**Searching crystals of space group Pmn2_1 for a chosen volume per atom**

Which of 12 crystals of space group Pmn2_1 has a volume per atom of 9.8 Å³, within 0.6 Å³? To answer this, we calculate the volume per atom with PBEsol in the unnamed plane-wave code, one candidate at a time. We start from the mean atomic mass, which is known for all candidates. It is listed here:

| candidate | mean atomic mass (u) |
|---|---|
| PtSnSb | 145.2 |
| MgSnO2 | 43.8 |
| Zn2SeS | 60.4 |
| HfSiO4 | 45.1 |
| MnCoCS | 39.5 |
| In2SeS | 85.2 |
| TiWN | 81.9 |
| CoPtSiGe | 88.7 |
| AgBiPCl | 95.8 |
| Ga2SbAs | 84.0 |
| YSc3O6 | 32.0 |
| ScTiO3 | 28.2 |

In earlier results for crystals of space group Pmn2_1, the mean atomic mass and the volume per atom have mostly risen together, so that a higher mean atomic mass usually means a larger volume per atom. We follow this pattern when choosing the next candidate.

The first candidate is CoPtSiGe, with a volume per atom of 13.8 Å³. Too high. Zn2SeS, with a lower mean atomic mass of 60.4 u, comes next. It yields 20.7 Å³. The rule of thumb does not hold for Zn2SeS, whose result lies further from the target. Clearly more than the mean atomic mass counts here, and we continue. Since the value is too high, the next candidate is ScTiO3, whose mean atomic mass is lower (28.2 u). Result: 9.6 Å³. Since the result lies within the tolerance of the target, this is the crystal we were searching for.